This section determines the biaxial strain in the (001) plane for which Ag3Pt (Cu3Au type) has a volume per atom of 16.84 Å³, with a tolerance of 0.01 Å³. The calculations were done with VASP at the r2SCAN level. Settings other than 0, +0.75, +1.5 and +2.25 % cannot be run.

At 0 %, the calculated value is 16.67 Å³.
Given that the present value is too low and that stretching a crystal usually gives it more volume, the appropriate next setting is +1.5 %. It gives 16.80 Å³.
A straight line through the last two runs reaches the target at about +1.96 %. The nearest available setting is +2.25 %, which gives 16.84 Å³.
The result is within the tolerance, so no further runs are needed. Total: three runs.